This search looks for the pressure at which BaAgBi (P6_3/mmc) has a lattice parameter c of 9.221 Å, within 0.010 Å. Each run uses optB88-vdW in CP2K 2026.2. Runs are available only at 0, 0.5, 1 and 1.5 GPa.

Run one is at 1.5 GPa and gives 9.063 Å. The last result was too low. The next setting was chosen on the side indicated by a known effect. That effect is that pressure usually shortens the lattice parameters. With 0.5 GPa, the value is 9.217 Å. No further runs are needed. The tolerance is met.